This entry searches 11 crystals of three elements for a formation energy of -1.629 eV/atom within 0.070 eV/atom, calculating one candidate at a time by PBEsol in VASP 6.6.1. The following table collects the mean nearest-neighbour distances of the candidates, taken from earlier calculations.

| candidate | structure | mean nearest-neighbour distance (Å) |
|---|---|---|
| ZnGeO3 | R3c | 1.90 |
| NaAsF4 | Cmcm | 1.90 |
| Sc3InN4 | P-6m2 | 2.14 |
| CaTi2S4 | I4_1/amd | 2.45 |
| Ag2W3O9 | P-3m1 | 2.04 |
| TiNbS4 | Pmn2_1 | 2.39 |
| BeAlCo2 | Heusler | 2.35 |
| Mg3Zn5O8 | P3m1 | 1.97 |
| La2Be3P4 | P-6m2 | 2.29 |
| Be6Te5S | Cm | 2.29 |
| CaSnO3 | I4/mcm | 2.13 |

For crystals of three elements, earlier results show that a higher formation energy mostly comes with a larger mean nearest-neighbour distance. This guides my choice among the candidates.

A first calculation, for Be6Te5S, gives a formation energy of -0.436 eV/atom. The value exceeds the target. Next comes ZnGeO3, with a smaller mean nearest-neighbour distance of 1.90 Å, and it gives -1.619 eV/atom. So this is the crystal the search was meant to find.